**Locating a given band gap among crystals that contain oxygen**

Out of 16 crystals that contain oxygen, the search looks for one with a band gap of 6.528 eV ± 0.200 eV. Each candidate is calculated in turn with evGW0@r2SCAN in VASP 6.6.1. The geometries used here were obtained from an earlier relaxation with r2SCAN. The mean atomic mass, known for all candidates, is given in the table below.

```
candidate         structure  mean atomic mass (u)
ZrTiSi2O8              Immm                    27
Hf3TiO8                Cmmm                    59
BaZrO3               I4/mcm                    55
HfO2                 Pca2_1                    70
LiScO2             I4_1/amd                    21
PNO                      Cc                    20
ZrHfPb2O6            P4/mmm                    78
TiGe3O8               P-4m2                    33
ZrHf3O8                Cmmm                    63
TiVO3                   R3c                    29
AlGa3O6                  R3                    33
Si3SnO8                Cmmm                    28
LiAlO2             I4_1/amd                    16
PbZrO3     cubic perovskite                    69
MgO               rock salt                    20
InGaZnO4                R3m                    45
```

In earlier results for crystals that contain oxygen, the band gap was mostly smaller when the mean atomic mass was higher. This tendency is used to select among the candidates. The first candidate is PbZrO3, with a band gap of 2.760 eV. Too low, so the search moves to a lower mean atomic mass. AlGa3O6, with 33 u, gives 6.046 eV. The straight line through the two most recent results reaches the target at a mean atomic mass of about 28 u. Si3SnO8, whose mean atomic mass of 28 u is nearest, yields 6.425 eV. The result is close enough to 6.528 eV, so this is the crystal that was looked for. The search took three runs.